Runs with PBE in Quantum ESPRESSO are to find the pressure at which the minimum direct gap of MgO (rock salt) is 4.80 eV, within 0.05 eV. Choice of setting is restricted to 0, 5, 10 and 20 GPa.

Run 1, at 0 GPa, gives 4.51 eV. Too low at the first run, which used the outermost setting. The next run therefore uses 10 GPa and gives 5.09 eV.

The last two points, joined by a straight line, give about 5.0 GPa. Closest available is 5 GPa, giving 4.81 eV. This is within tolerance, and the search ends after three runs.